The question is which of 15 germanium-doped crystals has a maximum gap near the Fermi level of 2.982 eV, to within 0.080 eV. The maximum gap near the Fermi level is calculated for one candidate at a time with LDA in GPAW.

Values of distance to the site's neighbours already calculated for the candidates:

```json
[
  {"candidate": "AlGa2InAs4", "crystal structure": "Cm", "defect": "Ge-doped, cell of 32 atoms", "mean distance to neighbours (Å)": 2.471},
  {"candidate": "AlGaSbAs", "crystal structure": "P3m1", "defect": "Ge-doped, −2% biaxial strain in the (0001) plane, cell of 36 atoms", "mean distance to neighbours (Å)": 2.404},
  {"candidate": "Al4GaP5", "crystal structure": "I-4", "defect": "Ge-doped, cell of 30 atoms", "mean distance to neighbours (Å)": 2.421},
  {"candidate": "Al2AsP", "crystal structure": "P-4m2", "defect": "Ge-doped, cell of 32 atoms", "mean distance to neighbours (Å)": 2.421},
  {"candidate": "GaAlAs2", "crystal structure": "P-4m2", "defect": "Ge-doped, cell of 32 atoms", "mean distance to neighbours (Å)": 2.415},
  {"candidate": "Al3AsP2", "crystal structure": "I-4m2", "defect": "Ge-doped, cell of 30 atoms", "mean distance to neighbours (Å)": 2.380},
  {"candidate": "AlIn2AsP2", "crystal structure": "I-4m2", "defect": "Ge-doped, cell of 30 atoms", "mean distance to neighbours (Å)": 2.546},
  {"candidate": "Mg2SiSnN4", "crystal structure": "I-4", "defect": "Ge-doped, cell of 32 atoms", "mean distance to neighbours (Å)": 1.862},
  {"candidate": "Ga2AsP", "crystal structure": "P-4m2", "defect": "Ge-doped, cell of 32 atoms", "mean distance to neighbours (Å)": 2.387},
  {"candidate": "B2SbAs", "crystal structure": "R3m", "defect": "Ge-doped, cell of 28 atoms", "mean distance to neighbours (Å)": 2.454},
  {"candidate": "BN", "crystal structure": "–", "defect": "Ge-doped, sheet, cell of 32 atoms", "mean distance to neighbours (Å)": 1.813},
  {"candidate": "AlInAsP", "crystal structure": "R3m", "defect": "Ge-doped, cell of 28 atoms", "mean distance to neighbours (Å)": 2.474},
  {"candidate": "Al3As2P", "crystal structure": "Imm2", "defect": "Ge-doped, cell of 30 atoms", "mean distance to neighbours (Å)": 2.430},
  {"candidate": "AlBN2", "crystal structure": "–", "defect": "Ge-doped, sheet, cell of 32 atoms", "mean distance to neighbours (Å)": 1.872},
  {"candidate": "AlP", "crystal structure": "zinc blende", "defect": "Ge-doped, cell of 32 atoms", "mean distance to neighbours (Å)": 2.420}
]
```

As a guide: in earlier results for germanium-doped crystals, a larger distance to the site's neighbours usually came with a smaller maximum gap near the Fermi level.

A first run on Ge-doped B2SbAs returns a maximum gap near the Fermi level of 0.541 eV. Too low. Moving to a smaller distance to the site's neighbours, we try Ge-doped BN (1.813 Å), which gives 2.968 eV. This crystal is the one sought, and the search ends.